# Selecting the strain along [110] under uniaxial stress for a given minimum direct gap in TeO2 (P4_12_12)

For TeO2 (P4_12_12), the strain along [110] under uniaxial stress is to be found at which the minimum direct gap equals 2.77 eV within 0.01 eV. To this end, a series of calculations is performed in GPAW with PBE. Structural relaxation had been carried out beforehand with PBEsol, and the resulting structures were used without further change. Runs were possible at -3.6, -2.4, -1.2 and 0 % only, and the discussion below is confined to these settings.

The first calculation, at 0 %, gives 2.85 eV. The value obtained at the extreme setting used first is too high. This leaves only the settings on one side to be examined, beginning with −1.2 %, for which the calculation gives 2.82 eV.

A straight line through the last two results reaches the target at about −3.2 %. The nearest available setting is −3.6 %, which gives 2.70 eV. Linear estimation from the two latest runs suggests a setting of about −2.2 %. The nearest available choice, −2.4 %, is calculated next and yields 2.77 eV. With this result, the target of 2.77 eV is met within the tolerance, and the search concludes after four runs.

The table that follows records each run in turn, from the first to the last.

```
strain (%)	minimum direct gap (eV)
0	2.85
-1.2	2.82
-3.6	2.70
-2.4	2.77
```